This brief records a search among 12 crystals of the Cu3Au type for a lattice parameter a of 4.0799 Å (tolerance 0.0400 Å). Each candidate is calculated in turn with SIESTA 5.4.2 at the PBEsol level. Known values of mean atomic mass for the candidates are listed in the following table.

| candidate | mean atomic mass (u) |
|---|---|
| TaAg3 | 126.1 |
| MnZn3 | 62.8 |
| YAu3 | 170.0 |
| FePd3 | 93.8 |
| TaRh3 | 122.4 |
| Ag3Rh | 106.6 |
| MgPb3 | 161.5 |
| Pd3Ru | 105.1 |
| Li3La | 39.9 |
| Ni3Au | 93.3 |
| In3Pd | 112.7 |
| Ni3Si | 51.0 |

Earlier results for crystals of the Cu3Au type show that those with a higher mean atomic mass mostly also have a larger lattice parameter a. This relation guides the choice of the next candidate.

The first result, for MgPb3, is 4.8386 Å. The value lies above the target. Moving to a lower mean atomic mass, the next choice is Ni3Au (mean atomic mass: 93.3 u), with the result 3.6492 Å. From the last two results, a straight line indicates a mean atomic mass of roughly 118.0 u. TaRh3, whose mean atomic mass of 122.4 u is nearest among those left, gives 3.8497 Å. Since the value falls short of the target, the next candidate has a higher mean atomic mass. This is TaAg3 (126.1 u), which yields 4.0891 Å. Since the value is sufficiently close to the target of 4.0799 Å, this is the crystal that was being looked for. The search required four runs.